### Finding a crystal of the required mean nearest-neighbour distance among crystals that contain gallium

The question is which of 13 crystals that contain gallium has a mean nearest-neighbour distance of 2.574 Å, to within 0.030 Å. The mean nearest-neighbour distance is calculated for one candidate at a time with r2SCAN in VASP. The mean atomic mass of every candidate is already known and is listed below.

```
candidate,mean atomic mass (u)
YGaIn2N4 (Pm),55.5
Al5GaP6 (Cm),32.5
CaGaSnH (P3m1),57.4
Zn2GaAgS4 (I-4),54.6
Al2Ga3InN6 (R3),38.5
Sc3Al3Ga2N8 (Cmm2),29.2
Ga3InAs4 (P-43m),78.0
MnCr3Ga2 (Amm2),58.4
V2GaBiO8 (P-1),42.4
AlGaPN (Cm),35.4
GaAg2 (P-62m),95.2
Sc3GaInN5 (I4mm),38.9
Ga2InP3 (P6_3mc),57.9
```

As a guide: in earlier results for crystals that contain gallium, a higher mean atomic mass usually came with a larger mean nearest-neighbour distance.

We begin with Zn2GaAgS4. Its mean nearest-neighbour distance is calculated as 2.334 Å. The value falls short, so we pick MnCr3Ga2, with a higher mean atomic mass of 58.4 u. Result: 2.426 Å. As the result is below the target, the next candidate should have a higher mean atomic mass. Ga3InAs4, at 78.0 u, comes out at 2.488 Å. That is too low, so a crystal with a higher mean atomic mass is next: GaAg2, whose mean atomic mass is 95.2 u. It gives 2.750 Å. Search closed without a match. On the results so far and the rule guiding the search, the crystal sought should have a mean atomic mass between 78.0 u and 95.2 u, but none of the untried candidates falls in that range. The nearest result was that of Ga3InAs4, at 2.488 Å.